Which of 8 crystals of space group P-6m2 that contain antimony has a density of states near the Fermi level of 0.299 states/eV per atom, within 0.009 states/eV per atom? To answer this, the density of states near the Fermi level is computed for each candidate in turn, with vdW-DF-cx in SIESTA 5.4.2. The mean nearest-neighbour distance of each candidate, known from earlier calculations, is listed in the following table.

```
candidate,mean nearest-neighbour distance (Å)
Sc2AlSb3,2.913
Cu2AgSb,2.544
InNi2Sb,2.537
Cu2SnSb,2.626
InCu2Sb,2.611
InCo2Sb,2.510
BSbN2,1.954
InAu2Sb,2.823
```

Earlier results for crystals of space group P-6m2 that contain antimony show that a larger mean nearest-neighbour distance mostly goes with a lower density of states near the Fermi level. This tendency guided the choice of candidates.

For the first candidate, InNi2Sb, the density of states near the Fermi level comes out as 0.542 states/eV per atom. To lower the result, a candidate with a larger mean nearest-neighbour distance is selected: Sc2AlSb3 (2.913 Å), giving 0.294 states/eV per atom. As the result lies within the tolerance, the search ended with this crystal.